**Finding the right strain along [010] under uniaxial stress for a chosen uniaxial stress in Li2MnO3 (C2/m)**

Calculations with LDA, run in VASP, are used here to find the strain along [010] under uniaxial stress that brings the uniaxial stress of Li2MnO3 (C2/m) to -2.3 GPa within 0.4 GPa. The search is confined to -1.6, -0.8, +0.8 and +1.6 %, as these are the only settings at which runs can be made.

A first calculation is made at -1.6 %. It returns -4.5 GPa. The result so far is too low, and physics points the way: more stretching needs more tensile stress. Moving accordingly to -0.8 % gives -2.2 GPa. With that, the target of -2.3 GPa is met within the tolerance after two runs.